**Volume per atom of ZrSiS4 (I4_1/amd) as a function of pressure**

The aim is to find the pressure at which ZrSiS4 (I4_1/amd) has a volume per atom of 20.582 Å³, within 0.050 Å³. Method: MS-B86bl in VASP 6.6.1. Runs are possible only at the following settings: 0, 1, 2 and 4 GPa.

The search starts at 0 GPa, with a result of 21.595 Å³.

So far the result is too high. Because pressure lowers the volume per atom, the search moves to 2 GPa, which gives 21.065 Å³.

A straight line through the two latest runs points to about 3.8 GPa. The run at 4 GPa, closest to it, gives 20.612 Å³.

The result lies within the tolerance, so no further run is needed.

Below are the runs in sequence, as described above.

| pressure (GPa) | volume per atom (Å³) |
|---|---|
| 0 | 21.595 |
| 2 | 21.065 |
| 4 | 20.612 |